### Target Fermi velocity for CdTe (rock salt): search over biaxial strain in the (111) plane

At which biaxial strain in the (111) plane does the Fermi velocity of CdTe (rock salt) reach 4.964 ×10⁵ m/s, within 0.010 ×10⁵ m/s? We answer this with r2SCAN calculations in VASP. Only the settings -1.5, -0.75, 0, +0.75 and +1.5 % can be computed, and the search is restricted to them.

The search begins at 0 %, which gives 5.086 ×10⁵ m/s. Too high, but a single run does not tell us the direction. At +1.5 % the result is 4.963 ×10⁵ m/s.

The result is close enough to 4.964 ×10⁵ m/s, and no further runs are needed. Between the calculated points, 4.964 ×10⁵ m/s itself would fall at roughly +1.488 %.